**The minimum direct gap of Nb2Pb4O9 (P-3m1) as a function of pressure: locating a target value**

Using r2SCAN in VASP, we search for the pressure at which the minimum direct gap of Nb2Pb4O9 (P-3m1) equals 2.908 eV, give or take 0.020 eV. Calculations are available only at 0, 2, 4 and 8 GPa, so the answer has to be one of these settings.

Starting at 0 GPa, we find 2.942 eV. Too high at the outermost setting: the remaining candidates all lie on one side. Moving to 4 GPa, we obtain 2.704 eV.

The target lies between the results at 0 GPa and 4 GPa, so the next run is at 2 GPa, between the two. It gives 2.848 eV. So the search ends without a match. Between 0 GPa and 2 GPa the result passes through 2.908 eV, but neither setting lands within the tolerance. The nearer is 0 GPa (2.942 eV). Interpolating linearly, the target would be met at about 0.7 GPa.